**Picking one of the crystals of three elements by its mean nearest-neighbour distance**

Among 10 crystals of three elements, we want one whose mean nearest-neighbour distance is 2.5304 Å, within 0.0300 Å. The mean nearest-neighbour distance comes from r2SCAN calculations in VASP 6.6.1, one crystal at a time.

The mean atomic mass of each candidate is already known. It is listed below.

| candidate | structure | mean atomic mass (u) |
|---|---|---|
| Zr2AsN | P4/mmm | 67.84 |
| Hf2GeN4 | Imma | 69.38 |
| CdPbSe2 | I4/mcm | 119.39 |
| La3YO6 | Cm | 60.16 |
| Ga4InSb5 | R3m | 100.25 |
| CaMoO3 | cubic perovskite | 36.80 |
| ZrCrN2 | P-6 | 42.81 |
| SrGaGe | P-6m2 | 76.66 |
| In2SnF6 | Fm-3m | 51.37 |
| Cu3BiSe4 | C2/m | 89.44 |

We use a trend from earlier results. In crystals of three elements, a higher mean atomic mass usually comes with a larger mean nearest-neighbour distance. Candidate 1 is In2SnF6. We get a mean nearest-neighbour distance of 2.2219 Å. This is too low. So we pick a crystal with a higher mean atomic mass: SrGaGe, with 76.66 u. It gives 2.7808 Å. A straight line through the last two results puts the target at a mean atomic mass of about 65.33 u. Of the crystals left, Zr2AsN comes nearest, with 67.84 u. It gives 2.5443 Å. This matches the target of 2.5304 Å. The search ends here.